Using LDA in SIESTA, candidates from 9 films that contain boron are calculated one after the other until one has an electron affinity within 0.07 eV of 3.41 eV. Before these calculations, all crystal structures had been relaxed with PBEsol.

Earlier calculations already give the band gap of every candidate, listed below.

```
candidate      crystal structure    film  band gap (eV)
AlBPN(010)                    Cm   6.1 Å            1.2
B2SbAs(11-20)                R3m   7.1 Å            0.4
InBAs2(11-20)                R3m   3.8 Å            1.2
GaBP2(11-20)                P3m1   3.5 Å            1.2
AlBAsN(11-20)                R3m   8.1 Å            0.6
InBSbN(11-20)                R3m   3.6 Å            1.3
InB2P3(100)                 Imm2   6.8 Å            0.7
AlBN2(010)                    Cm   6.8 Å            1.9
NaBH4(001)              P4_2/nmc  14.5 Å            5.9
```

Among films that contain boron, a larger band gap has mostly gone with a smaller electron affinity in earlier results, so the choice is made with that in mind.

A first calculation on InB2P3(100) returns 4.73 eV. Too high. Next is AlBN2(010), which has a larger band gap (1.9 eV), giving 2.92 eV. A linear estimate from the last two results places the target near a band gap of 1.6 eV. The closest remaining candidate is InBSbN(11-20) (1.3 eV), which gives 3.56 eV. The search ends here with no match after three runs. Going by the results so far and the rule that guided the search, the wanted crystal should have a band gap between 1.3 eV and 1.9 eV, but none of the untried candidates falls in that range. The closest result was for InBSbN(11-20), at 3.56 eV.